# Search among crystals of space group P6_3/mmc for a given minimum direct gap

Task: find, among 11 crystals of space group P6_3/mmc, a crystal whose minimum direct gap is 5.9 eV (tolerance 0.2 eV). Method: r2SCAN, program: GPAW, one candidate per run. The crystal structures had been relaxed with r2SCAN+D3(BJ) beforehand. Known in advance for every candidate: the mean atomic mass.

| candidate | mean atomic mass (u) |
|---|---|
| SbF5 | 36 |
| GaSe | 74 |
| GaTe | 99 |
| MoS2 | 53 |
| PF5 | 21 |
| GaS | 51 |
| AsF5 | 28 |
| MoSe2 | 85 |
| BiF5 | 51 |
| InTe | 121 |
| GeC | 42 |

Among crystals of space group P6_3/mmc, a higher mean atomic mass has mostly gone with a smaller minimum direct gap in earlier results. The search uses this as a guide.

BiF5 is calculated first and gives 3.0 eV. To raise the result, PF5 is taken next, with a lower mean atomic mass of 21 u. It gives 8.6 eV. From the last two results, a straight line places the target near a mean atomic mass of 35 u. Nearest among those left: SbF5 (36 u). Result: 5.1 eV. The linear estimate from the last two results is a mean atomic mass of about 33 u. The closest remaining candidate is AsF5, at 28 u, which gives 5.8 eV. With 5.8 eV, AsF5 fulfils the condition after four runs.